Selecting from crystals that contain titanium by formation energy

We look for a crystal among 15 crystals that contain titanium with a formation energy of -3.08 eV/atom, to within 0.10 eV/atom. Each candidate is calculated separately, using r2SCAN in VASP 6.6.1. Earlier calculations give the mean nearest-neighbour distance of each candidate, listed in the table below.

```
candidate	mean nearest-neighbour distance (Å)
LaLuTi2O6 (I-42m)	2.0761
TiAlMo (half-Heusler)	2.6370
TiWSi (P3m1)	2.5545
YTi2AgO6 (Pmn2_1)	1.9933
TiW7 (P2/m)	2.7304
HfTiCO (R3m)	2.1882
TiTaC (P-3m1)	2.1622
Ti2SiGe3 (C222_1)	2.5826
TiSiO4 (F-43m)	1.6490
HfTiSi3Ge (Cm)	2.5395
Ba3Zr2TiO9 (P4/mmm)	2.2100
Ti2SiGeO8 (C2/m)	1.8434
TiTa2W2C5 (C2/m)	2.1492
Hf3TiO8 (Amm2)	1.9937
ZrHfTi2N4 (Cmmm)	2.1961
```

The search is guided by a trend seen in earlier results for crystals that contain titanium. Those with a larger mean nearest-neighbour distance mostly also have a higher formation energy.

We start with ZrHfTi2N4, which gives -1.94 eV/atom. That is too high, so the next candidate has a smaller mean nearest-neighbour distance: YTi2AgO6, with 1.9933 Å. It gives -3.02 eV/atom. That settles it after two runs: this crystal is the one we were looking for.